We look for a mean nearest-neighbour distance of 2.432 Å, within 0.020 Å, among 8 crystals of two elements, calculating one candidate at a time with MACE-MPA-0 in MACE 0.3.16. Here are the candidates with their known mean atomic mass:

```
candidate,structure,mean atomic mass (u)
In2O3,Pnma,55.5
In2S3,Cc,65.2
PbSe,zinc blende,143.1
PtRu,R-3m,148.1
CoPd,R-3m,82.7
ScPd,CsCl type,75.7
TiSb2,I4/mcm,97.1
CoCu,P3m1,61.2
```

Earlier results show a rule for crystals of two elements: if the mean atomic mass is higher, the mean nearest-neighbour distance is mostly larger too. The choice follows this rule.

1. We start with ScPd. Its mean nearest-neighbour distance comes out as 2.870 Å.
2. This lies above the target. A crystal with a lower mean atomic mass comes next, namely In2O3 (55.5 u), and the result is 2.152 Å.
3. From the last two results, a linear estimate gives a mean atomic mass of about 63.4 u. We take In2S3, the nearest remaining crystal at 65.2 u, and get 2.483 Å.
4. Fitting a straight line to the last two points suggests a mean atomic mass of about 63.7 u. The candidate closest to that is CoCu (61.2 u): 2.475 Å.

After four runs, we stop. The results and the search rule point to a mean atomic mass between 55.5 u and 61.2 u for the wanted crystal. No candidate left untried has a value there. The nearest we found was 2.475 Å, for CoCu.